Our goal is an in-plane stress of 1.40 GPa for MoSeS (R3m), within 0.40 GPa, and the setting we can change is the biaxial strain in the (0001) plane. We find it by running PET-OMat-S+D3(BJ) calculations in UPET 0.3.1. We cannot choose any setting we like here. The only ones we can run are -1.5, -0.75, +0.75 and +1.5 %.

The first run, at -0.75 %, gives -1.90 GPa.

The value so far is too low. We know that more stretching needs more tensile stress, so the next setting should lie on the side this points to. We try +0.75 %, which gives 1.64 GPa. Because this is within the tolerance, the search is finished after two runs.